**Pressure required for a given mean nearest-neighbour distance of ScGa2InO6 (P3m1)**

Question: at which pressure does the mean nearest-neighbour distance of ScGa2InO6 (P3m1) reach 2.028 Å, within 0.001 Å? Calculations with SevenNet-0 in SevenNet 0.13.0 are used to answer it. Only the settings 0, 2, 4 and 6 GPa are accessible to the calculations.

The search starts at 6 GPa, which gives 2.013 Å. The current value is too low. Since pressure usually brings the atoms closer together, the next run moves to 4 GPa, which gives 2.021 Å. A straight line through the two latest results gives about 2.2 GPa. The nearest setting that can be used is 2 GPa. It gives 2.028 Å. This meets the target of 2.028 Å within the tolerance, and the search is complete after three runs.